Which of 8 crystals of space group I-4 has an effective hole mass of 0.168 mₑ, within 0.020 mₑ? To find out, I calculated the effective hole mass with PBE+D3(BJ) in CP2K for one candidate after another.

Earlier calculations give the band gap for all candidates. I list them below.

```
candidate   band gap (eV)
Ag2SnPbSe4           0.46
CdAg2SiSe4           0.62
MgAg2GeS4            1.16
CdCu2SiSe4           0.38
CsP4F13              4.71
Li2GePbSe4           0.49
Li2GePbS4            1.08
GaCu2BSe4            0.86
```

For crystals of space group I-4, the earlier data suggest a pattern: the band gap and the effective hole mass mostly rise together. So when I needed a larger effective hole mass, I looked at candidates with a larger band gap.

For the first candidate, CdAg2SiSe4, I obtained 0.811 mₑ. The result was above the target, so the next run was CdCu2SiSe4, with its smaller band gap of 0.38 eV. It gave 0.158 mₑ. With this result within the tolerance, the search is over after two runs, and this is the crystal I was after.